I wanted to find the strain along [110] under uniaxial stress at which AlAgPtRu2 (I4mm) has a density of 11.88 g/cm³, give or take 0.01 g/cm³, and used MACE-MPA-0 in MACE to get there. For this I'm restricted to runs at 0, +1.5, +3 and +4.5 %.

At 0 % the first calculation gives 11.92 g/cm³.
At this point the value is too high. Since stretching a crystal usually lowers its density, I moved to +1.5 %, which gave 11.88 g/cm³.
Since this is within the tolerance, I ended the search here.